Among 8 crystals of space group Ibam, is there one whose effective electron mass comes to 5.0 mₑ, within 0.1 mₑ? The effective electron mass of each candidate is worked out in turn, using PBEsol in GPAW.

Earlier calculations already give the band gap of each candidate, as the table below shows.

```
candidate  band gap (eV)
Cs2SiP2            1.220
ZnSiO3             3.413
K2GeAs2            0.806
Na2CdSe2           1.273
Na2ZnSe2           1.841
Rb2MnTe2           0.752
Na2CaSe2           2.061
Na2MgSe2           2.086
```

Looking at earlier results for crystals of space group Ibam, a larger band gap generally comes with a smaller effective electron mass. This trend, limited to crystals of space group Ibam, shapes the search.

1. For Na2ZnSe2, the first crystal calculated, the effective electron mass is 0.2 mₑ.
2. Too low, so we turn to a smaller band gap, choosing Rb2MnTe2 (0.752 eV), which gives 5.0 mₑ.

With that result, the search has found its crystal, after two runs.